To find the pressure that brings the lattice parameter c of ZnCd2S3 (Imm2) to 5.5146 Å within 0.0070 Å, a series of Stillinger-Weber calculations was run in LAMMPS. Calculations are, however, available only at 0, 1.5, 3 and 6 GPa, so the answer must be drawn from these settings alone.

Starting at 1.5 GPa, one obtains 5.6170 Å. It is known that pressure usually shortens the lattice parameters. As the result obtained so far is too high, the search moves accordingly to 6 GPa, where the value is 5.5193 Å. This agrees with the target of 5.5146 Å to within the tolerance, and the search ends after two runs.